Using PBE in the unnamed code, we search for the biaxial strain in the (001) plane that brings the volume per atom of SiGeO4 (C2) to 15.10 Å³, accepting any result within 0.05 Å³. We can run the calculation at -3.6, -2.4, -1.2 and 0 %, but not at settings between these values.

At 0 %, the starting point, the result is 16.13 Å³. Our current value was too high. Physics helps here: stretching a crystal usually gives it more volume. That fixes the side of the next setting, -2.4 %, and the run there gave 15.46 Å³. From a linear estimate through the last two points, the target lies near -3.7 %. We ran the closest available setting, -3.6 %, and obtained 15.13 Å³. This result is inside the tolerance, so the search is complete.